The task is to find the biaxial strain in the (0001) plane at which Mo2TeSe3 (P3m1) has a minimum direct gap of 1.24 eV, to within 0.02 eV. Calculations with GLLB-SC, performed in GPAW, provide the answer. The crystal structures had been relaxed with PBE+D3(BJ) before these calculations. Runs are available at -1.6, -0.8, 0, +0.8 and +1.6 % and at no other settings.

We begin at 0 % and obtain 1.35 eV. Too high so far. To find out which way the value moves, we try +0.8 % and obtain 1.25 eV. The result falls within the tolerance, and the search stops after two runs.